Using r2SCAN in VASP 6.6.1, we look for the thickness of a film with (010) faces that brings the electron affinity of Li4BrCl3 (C2/m) to 1.35 eV, within 0.01 eV. For the structure relaxation, PBEsol was used, which is not the method behind the values shown here. Keep in mind that the settings are fixed in advance. Only 3.6, 5.5, 7.3 and 9.1 Å can be used.

The first run, at 9.1 Å, gives 1.19 eV. The first run was made at an extreme setting, and the result was below the target. This leaves settings on one side only. We therefore try 7.3 Å next and obtain 1.26 eV.

That step was in the right direction, but short of the target. A run further on, at 3.6 Å, gives 1.40 eV. The target lies between the results at 3.6 Å and 7.3 Å, so the next run is at 5.5 Å, between the two. It gives 1.35 eV. With this result close enough to 1.35 eV, the search ends after four runs.

The table below lists all the runs described above, in the order in which they were carried out.

| thickness (Å) | electron affinity (eV) |
|---|---|
| 9.1 | 1.19 |
| 7.3 | 1.26 |
| 3.6 | 1.40 |
| 5.5 | 1.35 |